# Selecting among crystals that contain tantalum by maximum zone-centre phonon frequency without LO shift

Which of 11 crystals that contain tantalum has a maximum zone-centre phonon frequency without LO shift of 659 cm⁻¹, within 20 cm⁻¹? To answer this, the maximum zone-centre phonon frequency without LO shift is calculated for one candidate at a time with MACE-MPA-0 in MACE 0.3.16.

Earlier calculations provide the mean nearest-neighbour distance of every candidate, as listed in the following table.

```
candidate	structure	mean nearest-neighbour distance (Å)
TaGaC2	R3m	2.0298
LuTa2AlO8	P2	1.9455
Ta3SnSe6	P6_3/mcm	2.6498
TaNbN2	P4/mmm	2.2241
Ta2WN3	P3	2.0497
KLuTaAlO6	P4mm	2.0595
TiTaSiGe	Pmmm	2.6048
TaNb2Co8Mo	R3m	2.4818
TaAlMoC	P-6m2	2.3072
Ta2Co3PtRu2	C2/m	2.6703
Ta2Bi3N3O4	I-4m2	2.1723
```

Among crystals that contain tantalum, a larger mean nearest-neighbour distance has mostly gone with a lower maximum zone-centre phonon frequency without LO shift in earlier results, and the choice of candidates is guided by this. The first candidate is TaNbN2, with a maximum zone-centre phonon frequency without LO shift of 417 cm⁻¹. This is too low, so the next candidate has a smaller mean nearest-neighbour distance: LuTa2AlO8, with 1.9455 Å. It gives 799 cm⁻¹. A straight line through the last two results puts the target at a mean nearest-neighbour distance of about 2.0476 Å. Of the candidates left, Ta2WN3 comes closest (2.0497 Å), and it gives 479 cm⁻¹. A linear estimate from the last two results places the target at a mean nearest-neighbour distance of about 1.9911 Å. The nearest remaining candidate is TaGaC2, at 2.0298 Å, which yields 574 cm⁻¹. The search was closed after four runs without a match. On the results so far and the rule guiding the search, the crystal sought should have a mean nearest-neighbour distance between 1.9455 Å and 2.0298 Å, yet none of the untried candidates falls within that interval. The closest value found was that of TaGaC2, at 574 cm⁻¹.